Finding the thickness of a film with (11-20) faces at which LiGaSe2 (R3m) reaches a chosen minimum direct gap

Calculations with PBE in VASP 6.6.1 are used to find out which thickness of a film with (11-20) faces brings the minimum direct gap of LiGaSe2 (R3m) to 1.353 eV, to within 0.040 eV. Calculations can only be carried out at the following settings: 4.1, 6.1, 8.1 and 10.1 Å.

The value at 4.1 Å, the first setting tried, is 2.602 eV. Since the first result was too high and it came from the setting at the very end of the range, the search had to move in the only direction left. This led to 8.1 Å, which gave 1.346 eV. This is within the tolerance of the target, so the search ends here.